At which biaxial strain in the (0001) plane does the strain normal to the plane of Si3Ge3N8 (P-6) reach 1.549 %, within 0.100 %? I answer this question with PET-MAD-S 1.6+D3(BJ) calculations in UPET. The settings at which I am able to carry out runs are -3, -1.5, +1.5 and +3 %.

A run at +3 % comes first, and it yields −1.102 %. My result is too low at this point. Since a crystal that is stretched in a plane usually gets thinner across it, the next setting should be +1.5 %. It gives −0.600 %.

Going in the same direction, I try −1.5 % next, since the last step did not go far enough. It gives 0.709 %. Fitting a straight line through the two latest runs, I estimate −3.4 %. At −3 %, the closest setting available, the value is 1.490 %. This is within the tolerance, so the search ends here.